We search for the pressure that brings the band gap of BeS (zinc blende) to 3.22 eV, within 0.01 eV, using revPBE calculations in Quantum ESPRESSO 7.5. The available settings are limited to 0, 3, 6, 9 and 12 GPa.

We start at 0 GPa and obtain 3.29 eV. With the value of the first run too high at the extreme setting, the search can proceed in one direction only. It continues with 6 GPa, giving 3.16 eV. By linear estimate from the last two runs, the target lies at about 3.2 GPa. The run at 3 GPa, the nearest setting available, gives 3.22 eV. This is within tolerance of the target, 3.22 eV, and the search ends after three runs.